We seek the biaxial strain in the (0001) plane for which the calculated minimum direct gap of SnS2 (CdI2 type) equals 1.57 eV within 0.03 eV. All runs use LDA (VWN) in FLEUR MaX-R8.1. The structures were not relaxed with the method used here but were obtained earlier with PBE+D3(BJ). The admissible settings are -1, -0.5, 0, +0.5 and +1 %, and no values between them are computed.

Starting at 0 %, the calculation gives 1.44 eV.

The target is higher than this. A second run, at +0.5 %, is needed to see in which direction to proceed, and it gives 1.32 eV.

A straight line through the last two runs reaches the target at about −0.54 %. The nearest available setting is −0.5 %, which gives 1.59 eV.

Since this value is within the tolerance, no further run is needed. In total, the search took three runs.